Goal: find a crystal among 12 crystals that contain rhenium with a formation energy of -1.7640 eV/atom ± 0.1000 eV/atom. Each candidate gets its own PBE run in VASP.

The mean atomic mass is already known for each candidate:

```
candidate           mean atomic mass (u)
FeCuRe2 (Pmm2)                     123.0
Sr2MgReS6 (Fm-3m)                   57.8
Ba2HfReO6 (P4/mmm)                  73.5
YRu2ReSi2 (Cmmm)                    88.9
TbFe10Re2 (Immm)                    83.8
Ti2RuRe (Heusler)                   95.8
CsReSe4 (I4_1/amd)                 105.8
BaSrLiReO6 (F-43m)                  51.4
Co3Re4B4 (P4/mbm)                   87.7
VRe2As6 (P2/m)                      97.0
ReMoO6 (Cmmm)                       47.3
FeNiPtRe (Pmmm)                    124.0
```

Guide for the choice: in earlier results for crystals that contain rhenium, those with a higher mean atomic mass mostly also have a higher formation energy.

Starting with Ti2RuRe, the calculated formation energy is -0.5572 eV/atom. That's too high, so next is a crystal with a lower mean atomic mass: Sr2MgReS6, at 57.8 u. It gives -0.9639 eV/atom. The result is above the target, so the next candidate should have a lower mean atomic mass. ReMoO6 has 47.3 u and comes out at -1.7357 eV/atom. So this crystal is the one, and no further candidates need checking.